Tuning the minimum direct gap of KNbO3 (P4mm) by shear strain between [110] and [001]

The question is which shear strain between [110] and [001] brings the minimum direct gap of KNbO3 (P4mm) to 4.54 eV, within 0.02 eV. Each run uses G0W0@r2SCAN in VASP. All crystal structures had first been relaxed with HSE06. The search is limited to runs at 0, +1.8, +3.6 and +5.4 %.

A first calculation at 0 % yields 3.92 eV.
The first run sat at the edge of the settings and fell short. Only one side is left to try. +1.8 % comes next and yields 4.48 eV.
The last step went the right way but not far enough. At +3.6 %, further on, the result is 4.54 eV.
That is close enough to 4.54 eV, within tolerance, so no further run is made.